Our question: among 11 films with (0001) faces that contain oxygen, which one has an ionisation energy of 3.6 eV, to within 0.1 eV? Each candidate is calculated separately with LDA in CP2K 2026.2.

Here is the mean nearest-neighbour distance for each candidate, as found in earlier calculations.

\begin{tabular}{lrrr}
\hline
candidate & crystal structure & film & mean nearest-neighbour distance (Å) \\
\hline
Al5InO9(0001) & – & 13 Å, In at the surface & 1.835 \\
La2O3(0001) & P-3m1 & 6.0 Å & 2.399 \\
Cu3AgO2(0001) & – & 12 Å, O at the surface & 1.868 \\
Y2O3(0001) & R-3c & 5.0 Å & 2.078 \\
AlCoO3(0001) & R-3 & 8.6 Å & 1.797 \\
Al5GaO9(0001) & – & 13 Å, Ga at the surface & 1.827 \\
Cu6Ag2SO3(0001) & – & 12 Å, S at the surface & 1.909 \\
MgSnO3(0001) & R-3 & 9.4 Å & 1.984 \\
Al2O3(0001) & – & 13 Å, Al at the surface & 1.808 \\
Cu6Ag2SeO3(0001) & – & 12 Å, Se at the surface & 1.921 \\
Ga2O3(0001) & R-3c & 4.5 Å & 1.820 \\
\hline
\end{tabular}

For films with (0001) faces that contain oxygen, earlier results suggest that a larger mean nearest-neighbour distance usually goes with a lower ionisation energy. This helps us decide which candidate to try. Starting with Cu6Ag2SO3(0001), we get an ionisation energy of 5.4 eV. Too high. The next candidate should have a larger mean nearest-neighbour distance, so we take Y2O3(0001), at 2.078 Å, and get 3.6 eV. This is within the tolerance of the target, so this crystal is the one we were looking for.